### Finding a suitable minimum optical phonon frequency among crystals of space group I-4m2

We ask which of 11 crystals of space group I-4m2 has a minimum optical phonon frequency of 40 cm⁻¹, within 2 cm⁻¹. The minimum optical phonon frequency is calculated with PET-OMAD-S in UPET 0.3.1, one candidate at a time.

Each candidate's mean atomic mass, known beforehand, appears in the table below.

```
candidate,mean atomic mass (u)
GeSnO4,42.6
AlB2As3,45.6
Ge4SnC,70.2
Ga5SbAs2P2,68.2
BeCd2Se3,78.5
Al3As2N,40.8
GaB2SbAs2,60.5
Al5SbAs2P2,46.8
Zn4BeTe5,90.9
AlIn2Sb2As,95.8
In2CuAsTe2,103.9
```

The choice of candidates is guided by earlier results for crystals of space group I-4m2, in which a higher mean atomic mass usually came with a lower minimum optical phonon frequency.

We begin with AlB2As3, for which the calculation gives 104 cm⁻¹.

Since the value is too high, we move to a crystal with a higher mean atomic mass, namely Zn4BeTe5 at 90.9 u. Its result is 43 cm⁻¹.

From a linear estimate based on the last two results, the target should lie at a mean atomic mass near 93.1 u. The nearest remaining candidate, AlIn2Sb2As at 95.8 u, gives 49 cm⁻¹.

The value for AlIn2Sb2As went away from the target rather than toward it. Clearly the mean atomic mass is not the whole story, and the search continues. As the value is too high, the next candidate should have a higher mean atomic mass. For In2CuAsTe2, with 103.9 u, the calculation gives 42 cm⁻¹.

This crystal is therefore the one being looked for, and the search stops.